Using VASP 6.6.1 with PBE, we search for the pressure at which the c-axis Drude plasma energy of FePt (P4/mmm) comes to 6.110 eV within 0.010 eV. Runs can be carried out at 0, 5, 10 and 20 GPa but not in between or beyond these settings.

The first run, at 0 GPa, gives 5.993 eV. With the first run already at an end of the range and its value too low, there was just one direction left to go. Moving that way to 5 GPa gave 6.054 eV. A linear estimate through the two most recent results points to about 9.6 GPa. At 10 GPa, the nearest setting available, we get 6.114 eV. That is within the tolerance, so the search stops here.